Among 11 antimony-doped crystals, we looked for one with a change in volume per atom of 2.277 %, allowing 0.100 %, and evaluated the candidates one by one with PBEsol in CP2K. Earlier calculations give the distance to the site's neighbours of each candidate, listed below.

| candidate | crystal structure | defect | mean distance to neighbours (Å) |
|---|---|---|---|
| Pd3Sn | Cu3Au type | Sb-doped, cell of 32 atoms | 2.8364 |
| Cd2SnO4 | Imma | Sb-doped, cell of 28 atoms | 2.2249 |
| Ge11Pb | P3m1 | Sb-doped, cell of 48 atoms | 2.6845 |
| Si4Ge5Sn | Cm | Sb-doped, cell of 30 atoms | 2.6887 |
| Se | C2 | Sb-doped, +2% biaxial strain in the (11-20) plane, cell of 24 atoms | 2.7269 |
| Ge3Sn | R3m | Sb-doped, +0.5% biaxial strain in the (0001) plane, cell of 28 atoms | 2.7195 |
| TiPdGe | P-62m | Sb-doped, cell of 27 atoms | 2.7049 |
| Si2GeSn | Pmm2 | Sb-doped, cell of 24 atoms | 2.8367 |
| Ba4Bi3 | I-43d | Sb-doped, cell of 28 atoms | 3.6547 |
| TaPbS2 | P6_3/mmc | Sb-doped, cell of 32 atoms | 2.8775 |
| Cd2SnSe3 | P-3m1 | Sb-doped, cell of 24 atoms | 2.9325 |

In earlier results for antimony-doped crystals, the change in volume per atom was mostly smaller where the distance to the site's neighbours was larger. The search uses this as a guide.

The search began with Sb-doped Se, with a result of 1.210 %.

Too low, so a smaller distance to the site's neighbours was needed next. Sb-doped Cd2SnO4, with a distance to the site's neighbours of 2.2249 Å, yields 2.276 %.

The result falls within the tolerance, so this is the crystal the search was looking for.